For ZnO (zinc blende), I'm looking for the pressure that gives a change in volume per atom of -2.0 % ± 0.2 %, using PBEsol in GPAW. The runs are limited to the following settings: 3, 6, 9 and 12 GPa.

Starting point 6 GPa, result -3.7 %.

The value is below the target, but one run says nothing about the slope. A second run at 3 GPa gives -2.0 %. That is within the tolerance, so the search stops here.